The question was at which share of Se replaced by S CdSe (zinc blende) would have a longitudinal speed of sound of 3.84 km/s, to within 0.04 km/s. Calculations with PBE in SIESTA 5.4.2 were used to answer it. The only settings at which runs could be carried out were 0, 25, 50, 75 and 100 %.

I started at 100 %, which gave 4.06 km/s.

With the first result too high at the outermost setting, only one direction was left to search. I then ran 50 %, and it gave 3.75 km/s.

From a straight line through the two most recent runs, the target lay at about 65 %. The next run was made at 75 %, the nearest available setting, and gave 3.95 km/s.

Although the target of 3.84 km/s fell between the results of 50 % and 75 %, neither of these neighbouring settings came within the tolerance, so the search found no setting. The nearest result was 3.75 km/s, obtained with 50 %. Linear interpolation placed the target at roughly 61 %.